# Finding the biaxial strain in the (0001) plane that gives Si4GeC (P3m1) a desired strain normal to the plane

To find out which biaxial strain in the (0001) plane gives Si4GeC (P3m1) a strain normal to the plane of -0.99 %, within 0.10 %, we carry out a series of MACE-MPA-0 calculations in MACE 0.3.16. Calculations are available only at the following settings: -2, -1, +1 and +2 %.

At +2 %, the first run gives -1.24 %. With the result too low, we can rely on a simple physical fact: a crystal that is stretched in a plane usually gets thinner across it. The setting that this suggests next is -1 %, and it gives 0.72 %. With the target enclosed by the results at -1 % and +2 %, we choose +1 % between them and obtain -0.62 %. The two neighbouring settings +1 % and +2 % bracket the target of -0.99 %, and neither comes within the tolerance. The nearer result belongs to +2 % and equals -1.24 %. Drawing a straight line between the two results suggests that the target would be reached at about +1.6 %.